## Crystals of space group R-3m screened by c-axis lattice thermal conductivity at 300 K

One candidate at a time, PBEsol calculations in GPAW 26.7.0 give the c-axis lattice thermal conductivity at 300 K of 12 crystals of space group R-3m until one reaches 2.1 W/(m K), within 0.1 W/(m K). Below, the Debye temperature of each candidate, taken from earlier calculations.

| candidate | elastic Debye temperature (K) |
|---|---|
| Ca2AsBr | 267.0 |
| CsYSe2 | 225.8 |
| LiScS2 | 487.4 |
| CsScSe2 | 248.0 |
| Sr2AsBr | 216.7 |
| RbLuTe2 | 177.4 |
| Sr2PCl | 264.9 |
| Li4SeS | 457.3 |
| CsLaSe2 | 195.1 |
| RbBiSe2 | 191.4 |
| RbYS2 | 308.4 |
| Ca2PCl | 351.8 |

In earlier results on crystals of space group R-3m, Debye temperatures and c-axis lattice thermal conductivities at 300 K mostly rise together: a higher Debye temperature, a higher c-axis lattice thermal conductivity at 300 K. That guides the choice. CsYSe2 comes first, with a c-axis lattice thermal conductivity at 300 K of 1.9 W/(m K). To bring the value up, the next candidate has a higher Debye temperature: CsScSe2 (248.0 K). It returns 2.1 W/(m K). With this result, the crystal sought is identified.